At what pressure does the lattice parameter a of Lu2GaPt8Sb (R3m) come to 5.2853 Å, to within 0.0070 Å? I looked for it with PBEsol, run in VASP. I can only run it at 0, 5, 10 and 20 GPa.

The first run, at 20 GPa, gives 5.1409 Å. Right now the value is too low. Since pressure usually shortens the lattice parameters, I moved to 5 GPa. The value there is 5.2444 Å.

A straight line through the last two runs reaches the target at about −0.9 GPa. The nearest available setting is 0 GPa, which gives 5.2875 Å. This is close enough to 5.2853 Å. The search ends after three runs.